Runs with PBE in the unnamed plane-wave code are to find the pressure at which the volume per atom of YTaO4 (P-4m2) is 11.11 Å³, within 0.03 Å³. Only 0, 3, 6 and 9 GPa are available as settings.

Beginning at 0 GPa: 11.67 Å³.

Pressure lowers the volume per atom. With the value too high, this points to 3 GPa, which gives 11.47 Å³.

A straight line through the last two runs reaches the target near 8.4 GPa. The nearest available setting is 9 GPa, which gives 11.12 Å³.

That meets the target of 11.11 Å³ within tolerance after three runs. Search complete.